The objective was a band gap of 1.69 eV (tolerance 0.02 eV) for HfS2 (CdI2 type), adjusted through the biaxial strain in the (0001) plane. Runs were done in ABINIT with G0W0@PBE. Structural relaxation had been done separately, with PBE+D3(BJ). Only the settings -3, -2, -1 and 0 % were available for runs.

The starting point was 0 %. The result was 1.77 eV. The initial setting was at one end of the range, and the result was too high. All remaining candidates lay on one side of it. The next run used -2 % and gave 1.59 eV. The last two runs, joined by a straight line, indicated about -0.9 %. At -1 %, the closest available, the result was 1.69 eV. The result met the target of 1.69 eV within the tolerance, so no further runs were made.